# Tuning the lattice parameter c of GaIn3Se3S (P3m1) by share of S replaced by Te

The question is which share of S replaced by Te brings the lattice parameter c of GaIn3Se3S (P3m1) to 16.7235 Å, within 0.0300 Å. Each run uses MACE-MPA-0+D3(BJ) in MACE. Available settings for runs: 0, 33.3, 66.7 and 100 %, and none in between.

At 0 %, the result is 16.6638 Å. The first run used the extreme setting and gave a value that is too low, so only settings on one side remain. The next is 66.7 %, which gives 16.9355 Å. The results at 0 % and 66.7 % bracket the target. At 33.3 %, between them, the result is 16.8309 Å. The search ends without a match. The target of 16.7235 Å falls between the results for 0 % and 33.3 %, both outside tolerance. 0 % comes closest with 16.6638 Å, and linear interpolation puts the target at about 12 %.